Among 10 zinc-doped crystals, we search for one whose substitution energy is 3.151 eV within 0.100 eV. The candidates are calculated one by one with PBE, using the unnamed plane-wave code.

For each candidate, the distance to the site's neighbours from earlier calculations is listed here.

<table>
<tr><th>candidate</th><th>crystal structure</th><th>defect</th><th>mean distance to neighbours (Å)</th></tr>
<tr><td>AlGaBAs3</td><td>P3m1</td><td>Zn-doped, cell of 54 atoms</td><td>2.4069</td></tr>
<tr><td>GaSb</td><td>zinc blende</td><td>Zn-doped, cell of 32 atoms</td><td>2.6504</td></tr>
<tr><td>AlAg6Bi</td><td>Pmm2</td><td>Zn-doped, cell of 32 atoms</td><td>2.9556</td></tr>
<tr><td>MnS</td><td>I-4m2</td><td>Zn-doped, cell of 32 atoms</td><td>2.3579</td></tr>
<tr><td>Ti2MnOs</td><td>Heusler</td><td>Zn-doped, cell of 32 atoms</td><td>2.6976</td></tr>
<tr><td>AlGaCu2O4</td><td>P-3m1</td><td>Zn-doped, cell of 32 atoms</td><td>1.9715</td></tr>
<tr><td>Ga3InAs4</td><td>Amm2</td><td>Zn-doped, cell of 32 atoms</td><td>2.4548</td></tr>
<tr><td>GaInCdSe4</td><td>I-4</td><td>Zn-doped, cell of 35 atoms</td><td>2.4830</td></tr>
<tr><td>YAlInN3</td><td>P3m1</td><td>Zn-doped, cell of 54 atoms</td><td>2.3044</td></tr>
<tr><td>AlGa3O6</td><td>R3</td><td>Zn-doped, cell of 40 atoms</td><td>2.1016</td></tr>
</table>

In zinc-doped crystals, as earlier results show, the substitution energy mostly decreases as the distance to the site's neighbours becomes larger. This served as our guide in the search.

First we calculate Zn-doped AlAg6Bi and obtain 0.140 eV. To bring the value up, we take Zn-doped YAlInN3, which has a smaller distance to the site's neighbours (2.3044 Å). This gives 3.150 eV. Since this crystal meets the target, we stop here.